Aim of this series: the biaxial strain in the (001) plane giving Sr2CaRuO6 (I4/m) a density of 5.317 g/cm³ within 0.009 g/cm³, found from runs with HSE12s in the unnamed code. Settings available for the runs: -2.4, -1.6, -0.8 and 0 %. Nothing in between could be run.

Started at 0 %. Result: 5.151 g/cm³. The value so far was too low. Since stretching a crystal usually lowers its density, the next run used -0.8 %, on the side this pointed to, and gave 5.208 g/cm³.

Fitting a straight line to the last two runs gave about -2.33 %. The closest setting on hand, -2.4 %, was run next and gave 5.323 g/cm³. The search ended here, since the result was inside the tolerance. Total: three runs.